This record asks which of 14 crystals of space group I-4m2 has a Debye temperature of 271.3 K, to within 6.0 K. The Debye temperature is calculated for one candidate at a time with Stillinger-Weber in LAMMPS. The table below lists the mean nearest-neighbour distance of each candidate, taken from earlier calculations.

\begin{tabular}{lr}
\hline
candidate & mean nearest-neighbour distance (Å) \\
\hline
Zn7Se2S5 & 2.3681 \\
Cd3SeS2 & 2.5475 \\
Zn2CdTe2Se & 2.5975 \\
Hg3SeS2 & 2.5560 \\
Cd2HgSeS2 & 2.5501 \\
ZnCd2Te3 & 2.7301 \\
Cd3Te2Se & 2.7235 \\
Zn3Hg2Te5 & 2.6917 \\
ZnHg2Te3 & 2.7251 \\
CdHgTeSe & 2.6827 \\
Hg5TeSe4 & 2.6543 \\
Zn3Te2S & 2.5157 \\
Zn8Te4Se3S & 2.4904 \\
Zn8Te4SeS3 & 2.4582 \\
\hline
\end{tabular}

Earlier results for crystals of space group I-4m2 show that those with a larger mean nearest-neighbour distance mostly have a lower Debye temperature, and this guided the choice of candidates.

1. First candidate: Zn7Se2S5, 307.2 K.
2. The value is above the target, so Zn8Te4SeS3 is chosen for its larger mean nearest-neighbour distance of 2.4582 Å. Its result is 293.7 K.
3. Draw a straight line through the last two results. It reaches the target near a mean nearest-neighbour distance of 2.6077 Å. The closest remaining candidate is Zn2CdTe2Se (2.5975 Å), and it gives 224.4 K.
4. Taking the last two results as points on a straight line places the target at a mean nearest-neighbour distance near 2.5032 Å. With 2.5157 Å, Zn3Te2S is the nearest remaining candidate. It gives 267.5 K.

This crystal is therefore the one sought, and the search ends here.